Which of 13 crystals that contain germanium has a volume per atom of 36.166 Å³, within 1.000 Å³? We calculate the volume per atom with PBEsol in GPAW 26.7.0, one candidate at a time. We already have the mean atomic mass for all candidates. They are listed here.

```
candidate   structure  mean atomic mass (u)
NaYGe2O6       P4/mmm                 35.31
Ni8Si7Ge           Pm                 46.17
MnNiAuGe        F-43m                 95.81
Si4GeC3          Amm2                 27.63
GeCO4              Cc                 24.77
Si4GeC3            Cm                 27.63
Cs2GeI6         Fm-3m                122.21
Si6GeSn           R3m                 44.98
NiPd5Ge3         Amm2                 89.85
ZrTiSi3Ge          C2                 49.33
PdMoGe         P4/nmm                 91.67
SiGePb2O8        Pmmm                 53.59
ZrSi5Ge2C4         R3                 35.41
```

Earlier results for crystals that contain germanium give a useful rule. A higher mean atomic mass mostly comes with a larger volume per atom. So the mean atomic mass guides the choice.

We calculate GeCO4 first. It gives 11.052 Å³. This is too low. So the next crystal should have a higher mean atomic mass. We take Cs2GeI6, with mean atomic mass 122.21 u. It gives 40.347 Å³. The result is above the target. Next: a crystal with a lower mean atomic mass, namely MnNiAuGe (95.81 u). Result: 14.232 Å³. Result: no match. By the search rule and the data so far, the mean atomic mass should lie between 95.81 u and 122.21 u. The remaining candidates all fall outside this range. Closest result: Cs2GeI6, with 40.347 Å³.